The biaxial strain in the (10-10) plane at which SiGe13 (R3m) reaches a target in-plane stress

We look for the biaxial strain in the (10-10) plane at which the in-plane stress of SiGe13 (R3m) reaches 4.3 GPa within 0.5 GPa, and answer this with r2SCAN calculations in the unnamed plane-wave code. The available settings are -3, -1.5, +1.5 and +3 %, and no others.

The search begins at −3 %, where the result is −5.8 GPa.

The current result is too low. It is known that more stretching needs more tensile stress. The search accordingly steps to −1.5 %, where the value becomes −2.8 GPa.

A straight line through the two latest results crosses the target near +2.0 %. We therefore calculate at +1.5 %, the nearest setting, and get 2.4 GPa.

Drawing a straight line through the last two results, we expect the target at about +2.6 %. The nearest setting, +3 %, yields 4.4 GPa.

The value falls within the tolerance, and the search concludes here.